Biaxial strain in the (001) plane as a control parameter for the density of BaSe (rock salt)

This protocol describes a search for the biaxial strain in the (001) plane at which the density of BaSe (rock salt) equals 5.17 g/cm³ within 0.02 g/cm³. All runs use PBEsol in GPAW 26.7.0. The runs can only be carried out at the following settings: -2, -1, 0, +1 and +2 %.

The starting point is 0 %, with a result of 5.08 g/cm³. Known from physics: stretching a crystal usually lowers its density. With the current value too low, the search moves to -2 % and obtains 5.26 g/cm³. A straight line through the last two runs reaches the target at about -1.0 %. The nearest available setting is -1 %, which gives 5.17 g/cm³. The target is reached within the tolerance after three runs, and the search is complete.